For CdS (rock salt), the volume per atom depends on the share of Cd replaced by Mg. The aim is to find the setting that gives 20.11 Å³ within a tolerance of 0.20 Å³, and PET-OMat-S calculations in UPET 0.3.1 are used for this. Calculations can be carried out at the following settings only: 0, 25, 50, 75 and 100 %.

At 50 %, the calculation yields 19.52 Å³. The value falls short of the target, but one run does not show which way to go. A further run at 0 % is made, and 20.85 Å³ is obtained. If the last two points are joined by a straight line, the target is met at roughly 28 %. At 25 %, the nearest setting that can be used, the result is 20.19 Å³. This is within the tolerance, and the search is ended.